Shear strain between [010] and [001] as a handle on the minimum direct gap of AlGa5As4P2 (Pmm2)

At which shear strain between [010] and [001] does the minimum direct gap of AlGa5As4P2 (Pmm2) come to 1.395 eV, within 0.010 eV? Calculations with SCAN in GPAW 26.7.0 answer this. You may choose from 0, +1.8, +3.6 and +5.4 %, and no other settings are possible.

The first run, at 0 %, gives 1.436 eV.

Since the starting setting was an extreme one and its result came out too high, the search can only move in one direction. Trying +1.8 % gives 1.370 eV.

Between the neighbouring settings 0 % and +1.8 %, the results bracket 1.395 eV, yet both miss the tolerance. Of the two, +1.8 % comes closest with 1.370 eV. Interpolating linearly, the target would be reached near +1.1 %.